# Picking one of the point defects in crystals that contain tantalum by its change in volume per atom

Which of 17 point defects in crystals that contain tantalum has a change in volume per atom of -1.699 %, within 0.200 %? To find out, we calculate the change in volume per atom for one candidate after another with PBE+D3(BJ) in GPAW 26.7.0. For each candidate, the distance to the site's neighbours is known from earlier work, and the table below summarises it.

| candidate | crystal structure | defect | mean distance to neighbours (Å) |
|---|---|---|---|
| TaMoSe2S2 | P-6m2 | As-doped, cell of 24 atoms | 2.540 |
| Ta2Se | P4/nmm | S-doped, cell of 24 atoms | 2.565 |
| TaWMo2Se8 | P-6m2 | 25% Sb | 2.768 |
| TaSe2 | CdI2 type | 25% P, −2.25% biaxial strain in the (0001) plane | 2.469 |
| TaWSeS3 | P3m1 | 25% Nb | 2.511 |
| TaNbS4 | P6_3/mmc | 4.17% As | 2.598 |
| Ta2CS2 | R-3m | Bi-doped, cell of 35 atoms | 2.982 |
| Ta3NbS8 | Pmm2 | Se-doped, cell of 24 atoms | 2.595 |
| TaNbTe2Se2 | P-6m2 | 25% In | 2.762 |
| Ta3NbSe8 | P-6m2 | 4.17% I | 2.814 |
| TaW3Se8 | P-6m2 | 12.5% P | 2.416 |
| Ta2W2Te3Se5 | P3m1 | As-doped, cell of 36 atoms | 2.589 |
| TaMoSeS3 | P3m1 | 8.33% As | 2.534 |
| TaNbSe2S2 | P3m1 | 25% Br | 2.648 |
| HfTaW2Se8 | P-6m2 | 4.17% P | 2.529 |
| TaSnSe4 | P-3m1 | 16.7% Nb | 2.635 |
| HfTaTe2Se2 | Pm | Br-doped, cell of 24 atoms | 2.782 |

Earlier results for point defects in crystals that contain tantalum show that those with a larger distance to the site's neighbours mostly have a larger change in volume per atom, and this guides which candidate to try next.

1. The search begins with TaWSeS3 with 25% Nb, at -0.074 %.
2. That is too high, so a crystal with a smaller distance to the site's neighbours is next: TaW3Se8 with 12.5% P, whose distance to the site's neighbours is 2.416 Å. It gives -1.703 %.

With this result the search is complete, as this crystal is the one we set out to find.